## Tuning the band gap of ScGe2SbTe5 (P3m1) through the pressure

This page records a search for the pressure that gives ScGe2SbTe5 (P3m1) a band gap of 0.273 eV, within 0.009 eV. All runs were made with LDA in FLEUR MaX-R8.1. The crystal structures had been relaxed with r2SCAN+rVV10 before these calculations. The runs are restricted to 0, 1, 2 and 3 GPa.

A first run at 0 GPa gives 0.449 eV.
Too high a value was returned by the first run, made at an extreme setting. This left settings on a single side, of which 1 GPa was taken next. It gave 0.433 eV.
The search is continued in the same direction, to 3 GPa. This gives 0.274 eV.
The target of 0.273 eV is met at 3 GPa, with 0.274 eV. Three runs were needed.